## How the biaxial strain in the (100) plane changes the volume per atom of Mg3HgO4 (Cmmm)

Our task concerns Mg3HgO4 (Cmmm). We look for the biaxial strain in the (100) plane at which its volume per atom is 10.473 Å³, within 0.010 Å³. The calculations use SCAN and run in VASP. Keep in mind that only a few settings are available. They are -2.25, -1.5, -0.75 and 0 %.

Our starting point is −2.25 %. There the calculation gives 10.380 Å³.

The current value is too low. Here the physics helps, since stretching a crystal usually gives it more volume. The next setting is therefore −1.5 %. It gives 10.467 Å³.

The result is close enough to the target of 10.473 Å³. We can stop the search now.